Which biaxial strain in the (0001) plane gives Al2AsP (R3m) a band gap of 1.76 eV, within 0.01 eV? We address this with r2SCAN+D3(BJ) calculations in GPAW. Calculations are available only at -1, -0.5, 0, +0.5 and +1 %.

At +1 %, the first calculation yields 1.79 eV.

The opening run, at an extreme setting, returns too high a value. This leaves settings on one side only. With +0.5 %, the result is 1.76 eV. It matches 1.76 eV within the tolerance. The search ends after two runs.